Adjusting the strain along [010] under uniaxial stress to bring KSn2BiO6 (Amm2) to a target uniaxial stress

At what strain along [010] under uniaxial stress does the uniaxial stress of KSn2BiO6 (Amm2) reach -1.55 GPa, within 0.40 GPa? To be settled by SevenNet-0+D3(BJ) calculations in SevenNet. The available settings are -2, -1, +1 and +2 %. No runs are possible between or beyond them.

Began at -2 % and got -3.58 GPa.

-1 % next, because the value is too low and more stretching needs more tensile stress. Result: -1.79 GPa. This meets the target. Setting -1 %, result -1.79 GPa, after two runs.